### Search among crystals of space group P-4m2 by density of states near the Fermi level

Calculations with mBEEF in VASP 6.6.1 are made, candidate by candidate, to find which of 8 crystals of space group P-4m2 reaches a density of states near the Fermi level of 0.28 states/eV per atom within 0.01 states/eV per atom.

For every candidate, the mean atomic mass is available in advance, as listed here.

```json
[
  {"candidate": "TaAl2W5", "mean atomic mass (u)": 144.26},
  {"candidate": "NbAl2W5", "mean atomic mass (u)": 133.26},
  {"candidate": "Ge3Sn", "mean atomic mass (u)": 84.15},
  {"candidate": "Al2W5Mo", "mean atomic mass (u)": 133.64},
  {"candidate": "TiAl2W5", "mean atomic mass (u)": 127.63},
  {"candidate": "Ti2MnAl2FePd2", "mean atomic mass (u)": 59.17},
  {"candidate": "Al2TeC", "mean atomic mass (u)": 48.39},
  {"candidate": "Ge3Pb", "mean atomic mass (u)": 106.27}
]
```

The choice is guided by earlier results for crystals of space group P-4m2, in which a higher mean atomic mass mostly came with a higher density of states near the Fermi level. The first candidate is Ge3Pb, with a calculated density of states near the Fermi level of 0.08 states/eV per atom. As the last value lies below the target, TaAl2W5, with a higher mean atomic mass of 144.26 u, follows. It yields 0.28 states/eV per atom. The search is concluded after two runs. The candidate TaAl2W5 gives 0.28 states/eV per atom, which meets the target of 0.28 states/eV per atom.